The aim here is to find the thickness of a film with (100) faces for which TiW2 (C2/m) has a mean nearest-neighbour distance of 2.668 Å, within 0.005 Å, using PBE calculations in the unnamed plane-wave code. Runs are limited to 3.9, 7.8, 11.8 and 15.7 Å, and no intermediate settings are available.

The first run, at 3.9 Å, gives 2.553 Å.

A value that is too low at the outermost setting leaves only one direction for the search. The next run therefore used 7.8 Å, and the value obtained was 2.650 Å.

The change was in the right direction but too small, so we move further to 15.7 Å and obtain 2.681 Å.

Since the results at 7.8 Å and 15.7 Å bracket the target, we choose 11.8 Å, which lies between the two, and obtain 2.668 Å.

With 2.668 Å at 11.8 Å, the target is reached, and the search stops after four runs.